At which strain along [100] under uniaxial stress does the mean nearest-neighbour distance of NbRu3O8 (Cmmm) come to 1.9729 Å? We accept results within 0.0008 Å. The calculations use MACE-MPA-0 in MACE. Only the following settings are possible for the runs: -4.5, -3, -1.5 and 0 %.

At -1.5 %, the first run gives 1.9869 Å.

The value so far is too high. We know that stretching a crystal usually moves its atoms apart. So the next run used -3 %. It gave 1.9802 Å.

The last two runs give a linear estimate of about -4.6 %. The nearest available setting is -4.5 %. It gives 1.9727 Å.

That is close enough to the target of 1.9729 Å. The search stops here.